How to tune the strain normal to the plane of ZrTaNb2N4 (P3m1) through the biaxial strain in the (0001) plane

We look for the biaxial strain in the (0001) plane at which ZrTaNb2N4 (P3m1) has a strain normal to the plane of -2.2 %. A result within 0.2 % of this counts as a match. All runs use SevenNet-l3i5 in SevenNet 0.13.0. Before we look for an answer, keep in mind that calculations can only be run at a fixed set of settings, namely -2.4, -1.2, +1.2 and +2.4 %.

The first run, at -1.2 %, gives 1.0 %.

The value so far is too high. We know that a crystal that is stretched in a plane usually gets thinner across it, so the next setting should lie on the side this points to. We try +1.2 %, which gives -1.1 %.

A straight line through the last two runs reaches the target at about +2.5 %. The nearest setting available is +2.4 %, and it gives -2.2 %.

This is close enough to the target of -2.2 %, so the search ends after three runs.